Selection of a crystal with a chosen shear modulus from crystals of space group P3m1 that contain phosphorus

Which of 11 crystals of space group P3m1 that contain phosphorus has a shear modulus of 27.08 GPa, within 1.00 GPa? The shear modulus is calculated with MACE-MPA-0 in MACE, one candidate at a time. Earlier calculations give the volume per atom for every candidate. The values are as follows.

| candidate | volume per atom (Å³) |
|---|---|
| ZnPbAsP | 26.3 |
| EuZn2AsP | 20.9 |
| EuZnCdP2 | 21.7 |
| GaB2P3 | 14.2 |
| Ga3AsP2 | 21.8 |
| SrCd2SbP | 27.9 |
| GaBPN | 12.2 |
| AlGa3In4P8 | 23.7 |
| Ga4In4As5P3 | 25.7 |
| In6AsP5 | 27.2 |
| InB2As2P | 17.2 |

For crystals of space group P3m1 that contain phosphorus, earlier results indicate that the shear modulus is mostly lower where the volume per atom is larger. This serves as a guide.

For the first candidate, SrCd2SbP, the calculated shear modulus is 21.08 GPa.

The result falls short of the target. The next candidate should have a smaller volume per atom, and Ga4In4As5P3, at 25.7 Å³, is chosen. It yields 26.92 GPa.

The target was 27.08 GPa. This crystal meets it within the tolerance, so the search stops here.